Calculations with MACE-MPA-0, run in MACE, are used here to find the biaxial strain in the (001) plane that brings the volume per atom of Ge2Sb2Te3Se2 (Cm) to 32.4 Å³ within 0.1 Å³. Runs are possible at 0, +1.5, +3 and +4.5 %, and at no other settings.

Starting at 0 %, the calculation gives 30.9 Å³.

The result so far is too low, and physics points the way: stretching a crystal usually gives it more volume. Moving accordingly to +3 % gives 32.4 Å³. With that, the target of 32.4 Å³ is met within the tolerance after two runs.